### Finding a crystal with a given mean nearest-neighbour distance among crystals that contain selenium

Target: a mean nearest-neighbour distance of 2.65 Å, within 0.02 Å, from a pool of 14 crystals that contain selenium. Each run covers one candidate, using CHGNet 0.3.0+D3(BJ) in the chgnet package. Each candidate's mean atomic mass is known beforehand and given below.

| candidate | structure | mean atomic mass (u) |
|---|---|---|
| ZnSeO4 | P2/c | 34.7 |
| W2SeS3 | C2/m | 90.5 |
| SiSeS | P3m1 | 46.4 |
| Ga4In4Se7S | Pm | 82.7 |
| W3MoSe8 | Pmm2 | 106.6 |
| GeSeS | P3m1 | 61.2 |
| W2Se3S | P3m1 | 106.1 |
| Mg2SeS | R3m | 39.9 |
| In4SeS5 | C2 | 69.9 |
| SrSe | rock salt | 83.3 |
| SnSeS | P3m1 | 76.6 |
| W3MoSe6S2 | P3m1 | 98.8 |
| HfSe2 | P4_2/nmc | 112.1 |
| BiSbSe3 | Cm | 113.5 |

For crystals that contain selenium, earlier results mostly pair a higher mean atomic mass with a larger mean nearest-neighbour distance. Candidates are picked with this in mind.

First up is W2SeS3: 2.43 Å. Since the result falls short, the next pick has a higher mean atomic mass: HfSe2 at 112.1 u, yielding 2.65 Å. The search is therefore over: this crystal meets 2.65 Å.